### Target in-plane stress for GeSnTe2 (C2/m): a scan over biaxial strain in the (100) plane

The target is an in-plane stress of 0.347 GPa for GeSnTe2 (C2/m), with a tolerance of 0.080 GPa. The setting varied is the biaxial strain in the (100) plane. Each run uses PET-MAD-S 1.6 in UPET. The set of possible settings was limited to -1.5, -0.75, +0.75 and +1.5 %.

The starting point is +1.5 %. It gives 0.755 GPa. The result so far is too high. It is known that more stretching needs more tensile stress. The next run therefore uses -0.75 %. It gives -0.394 GPa. By a linear estimate, the target lies at roughly +0.70 %. The run is made at +0.75 %, the nearest available setting. It returns 0.391 GPa. The tolerance is met, and the search stops after three runs.

For reference, every run from this screening is given below. The rows follow the order of execution.

| strain (%) | in-plane stress (GPa) |
|---|---|
| 1.5 | 0.755 |
| -0.75 | -0.394 |
| 0.75 | 0.391 |